## Screening crystals that contain aluminium for a target formation energy

Which of 12 crystals that contain aluminium has a formation energy of -2.817 eV/atom, within 0.020 eV/atom? The formation energy is calculated with PBE+D3(BJ) in SIESTA, one candidate at a time. Table: mean nearest-neighbour distance of each candidate, from earlier calculations.

| candidate | structure | mean nearest-neighbour distance (Å) |
|---|---|---|
| AlAgSe2 | I-42d | 2.471 |
| AlCuSe2 | I-42d | 2.419 |
| Al3In3Se4S2 | Cm | 2.508 |
| Al4Se3S | P3m1 | 2.431 |
| Al3Ga2InSe4S2 | Cm | 2.432 |
| Al2Ga2In4SbAs7 | Amm2 | 2.541 |
| LuAl2GaO6 | C2/m | 1.861 |
| Al2AsP | R3m | 2.396 |
| AlGa7SbP7 | Cm | 2.386 |
| AlGaIn2Sb2As2 | Pmm2 | 2.601 |
| AlGa2In3Se4S2 | Cm | 2.515 |
| Al2In3Bi2As3 | R3m | 2.639 |

Earlier results for crystals that contain aluminium show that those with a larger mean nearest-neighbour distance mostly have a higher formation energy. This guides the choice of candidates.

Starting with Al2In3Bi2As3, the formation energy comes out at -0.059 eV/atom. The value exceeds the target, so the next candidate has a smaller mean nearest-neighbour distance. AlGa7SbP7, at 2.386 Å, gives -0.338 eV/atom. Above the target. Next is LuAl2GaO6, whose mean nearest-neighbour distance is smaller at 1.861 Å, with a result of -2.818 eV/atom. That is the crystal sought. Search complete after three runs.